The aim is to find the biaxial strain in the (0001) plane at which the volume per atom of Hg4Te3Se (R3m) reaches 32.711 Å³, to within 0.080 Å³. This is determined from calculations with PBEsol in Quantum ESPRESSO. Results can only be obtained for -4.5, -3, -1.5 and 0 %.

A first run at 0 % yields 33.287 Å³. At this stage the result is too high. It is known that stretching a crystal usually gives it more volume, so the search moved to -3 %, which gave 32.148 Å³. A linear estimate from the last two runs puts the target at roughly -1.5 %. The closest setting available is -1.5 %, and it gives 32.715 Å³. This lies within the tolerance, so the search ends here.

Each calculation mentioned above appears in the following table, ordered as it was run.

| strain (%) | volume per atom (Å³) |
|---|---|
| 0 | 33.287 |
| -3 | 32.148 |
| -1.5 | 32.715 |